Finding the biaxial strain in the (110) plane that gives LaRu2Ge2 (I4/mmm) the wanted maximum zone-centre phonon frequency without LO shift

For LaRu2Ge2 (I4/mmm), I'm looking for the biaxial strain in the (110) plane that gives a maximum zone-centre phonon frequency without LO shift of 267 cm⁻¹ ± 1 cm⁻¹, using MACE-MPA-0 in MACE. For this check, the available settings are -2, -1, 0, +1 and +2 %, so the answer has to come from one of those.

Starting at 0 % gives 254 cm⁻¹. The value is below the target, but one run says nothing about the slope. A second run at +1 % gives 252 cm⁻¹. Moving away from the target means turning back. At −2 % the result is 268 cm⁻¹. That is within the tolerance, so the search stops here. An interpolation between runs puts exactly 267 cm⁻¹ at about −1.86 %.